Pressure required for a target minimum direct gap in Rb6BiAs (P4/mmm)

Rb6BiAs (P4/mmm): the pressure is sought at which the minimum direct gap equals 0.437 eV within 0.030 eV. Runs use PBE+D3 in CP2K. The available settings are limited to 1.5, 3, 4.5 and 6 GPa.

At 6 GPa the result is 1.084 eV. Run one sat at the edge of the available settings and came out too high. With one side left to search, 3 GPa is next. Result: 0.679 eV. By a linear estimate the target lies at about 1.2 GPa. The next run is at the nearest available setting, 1.5 GPa: 0.433 eV. The target was 0.437 eV. This result is within tolerance, and the search stops here.